Among 11 crystals that contain arsenic, the workflow searches for one with a minimum direct gap of 0.265 eV within 0.050 eV. The minimum direct gap is obtained from rev-vdW-DF2 calculations in VASP 6.6.1, one candidate at a time. Before the search begins, the formation energy of each candidate is taken from earlier calculations and listed in the table that follows.

| candidate | structure | formation energy (eV/atom) |
|---|---|---|
| AlBAsN | R3m | -0.6360 |
| As3H5O10 | P-1 | -1.1454 |
| B4AsN3 | P-6m2 | 0.1814 |
| Ge2BiAsTe5 | P3m1 | -0.0995 |
| PtAsF | P3m1 | -0.8164 |
| Ge2As2Te4S | R3m | -0.0788 |
| TiAsI | P3m1 | -0.7260 |
| AlGa5As6 | P3m1 | -0.3428 |
| AsS | C2/c | -0.1891 |
| GaAsP2S6 | P2_1 | -0.2821 |
| As2Te2Se | R-3m | -0.0715 |

Earlier results for crystals that contain arsenic show that those with a higher formation energy mostly have a smaller minimum direct gap. The next candidate is chosen with this in mind. The search begins with AlBAsN, which gives 0.626 eV. Because the value is too high, the search turns to AlGa5As6, which has a higher formation energy (-0.3428 eV/atom). The calculation gives 0.331 eV. From the last two points, a straight line predicts a formation energy of roughly -0.2772 eV/atom. The nearest remaining crystal is GaAsP2S6, with -0.2821 eV/atom. It yields 0.921 eV. With GaAsP2S6, the result moved away from the target instead of toward it. The formation energy is a useful guide but not a complete one, and the search continues. Because the value is too high, the search turns to As2Te2Se, which has a higher formation energy (-0.0715 eV/atom). The calculation gives 0.292 eV. This value matches 0.265 eV within the tolerance, so this crystal is the one that was looked for.